Among 10 crystals of three elements, I searched for the one whose band gap is 1.2 eV, with a tolerance of 0.2 eV. I calculated the band gap for each candidate in turn using evGW0@r2SCAN in VASP 6.6.1. Before these calculations, I had relaxed the crystal structures with HSE06.

Before calculating anything, I listed the known mean atomic mass of every candidate.

<table>
<tr><th>candidate</th><th>mean atomic mass (u)</th></tr>
<tr><td>CaTiS3 (I4/mcm)</td><td>36.83</td></tr>
<tr><td>InAgSe2 (I-42d)</td><td>95.16</td></tr>
<tr><td>BaCu2O2 (I4_1/amd)</td><td>59.28</td></tr>
<tr><td>MgSiP2 (I-42d)</td><td>28.58</td></tr>
<tr><td>HfSi5N8 (I-4)</td><td>30.78</td></tr>
<tr><td>MgPbP2 (I-42d)</td><td>73.36</td></tr>
<tr><td>Ga2In3P5 (I-4m2)</td><td>63.88</td></tr>
<tr><td>Ti3SiO8 (P3m1)</td><td>24.97</td></tr>
<tr><td>BaZrO3 (cubic perovskite)</td><td>55.31</td></tr>
<tr><td>LaAlO3 (cubic perovskite)</td><td>42.78</td></tr>
</table>

My choice was guided by a trend in earlier results for crystals of three elements: those with a higher mean atomic mass mostly have a smaller band gap.

The first candidate I calculated was BaZrO3, and its band gap came out as 5.1 eV.

The value was too high. I therefore picked InAgSe2, with a higher mean atomic mass of 95.16 u, and got 0.7 eV.

Since the result was below the target, I moved to a lower mean atomic mass and tried MgPbP2 (73.36 u), which gave 1.2 eV.

This crystal is the one I was looking for, so the search ended there.